We have 14 crystals of space group C2 and want one with a band gap of 1.3 eV, give or take 0.2 eV. Each candidate gets its own HSE06@PBE calculation in GPAW. A prior relaxation with PBE fixes the crystal structures used here.

We already know the mean atomic mass for all candidates. Here are the values.

| candidate | mean atomic mass (u) |
|---|---|
| AlGa3In2As6 | 76.28 |
| LaYSi2O7 | 36.00 |
| RbKBi2O4 | 75.82 |
| GaAuGeTe2Se2 | 107.50 |
| Si4Ge3CO16 | 24.93 |
| K2Hg3Ge2Te8 | 123.07 |
| PdPtF8 | 45.35 |
| ZrSiO4 | 30.55 |
| RbLiBi2O4 | 71.80 |
| NaLiTaNbO6 | 39.98 |
| Al3GaIn2Sb6 | 92.57 |
| CsTlBi2O4 | 102.41 |
| CdHgS2 | 94.28 |
| TaNbAg2O6 | 58.56 |

The search draws on a trend in earlier results for crystals of space group C2. Those with a higher mean atomic mass mostly show a smaller band gap.

The search starts with CsTlBi2O4. Its band gap is 3.4 eV. Since the value lies above the target, we choose K2Hg3Ge2Te8 for its higher mean atomic mass, 123.07 u. Its result is 1.2 eV. This crystal fits the target, and the search finishes after two runs.